# Finding the biaxial strain in the (0001) plane that gives CoAg (P3m1) a chosen volume per atom

The aim is to find the biaxial strain in the (0001) plane at which the volume per atom of CoAg (P3m1) reaches 14.320 Å³, within 0.010 Å³. Calculations with SevenNet-l3i5 in SevenNet answer this. Each calculation must use one of the settings -1.5, -1, -0.5 and 0 %. Settings outside this list are not available.

The search begins at 0 %, which gives 14.411 Å³.

It is known that stretching a crystal usually gives it more volume. With the current value too high, this fixes the side on which the next setting lies. The run at -0.5 % gave 14.320 Å³. The result meets the target of 14.320 Å³ within the tolerance. No further run is needed, and the search ends after two runs.